I want to find the strain along [0001] under uniaxial stress at which Cd5Cu2 (P6_3/mmc) has a volume per atom of 19.02 Å³, within 0.01 Å³. For this I use PBE in VASP. The runs I have available cover -0.75, 0, +0.75 and +1.5 % and nothing in between.

To start, I take 0 % and get 19.08 Å³. Since the value is too high and stretching a crystal usually gives it more volume, I shift to -0.75 %. The result there is 19.02 Å³. That meets the target 19.02 Å³ within the tolerance, and I stop.